The biaxial strain in its plane at which CrPS4 (single layer) attains a chosen electron affinity

Using CP2K 2026.2 with PBE, we looked for the biaxial strain in its plane at which CrPS4 (single layer) attains an electron affinity of 5.016 eV, accepting results within 0.005 eV. Structural relaxation was carried out separately, with PBEsol, ahead of these calculations. Runs are available at -1, -0.5, 0, +0.5 and +1 % and at no other settings.

At +1 %, the starting point, the result is 5.059 eV.

Because the first run was already at a limit of the range and came out too high, the remaining choices all fall on one side. +0.5 % was next in line and produced 5.038 eV.

The linear estimate based on the last two runs is about -0.02 %. Running at 0 %, the nearest setting on offer, gives 5.015 eV.

This meets the target of 5.016 eV within the tolerance, which concludes the search.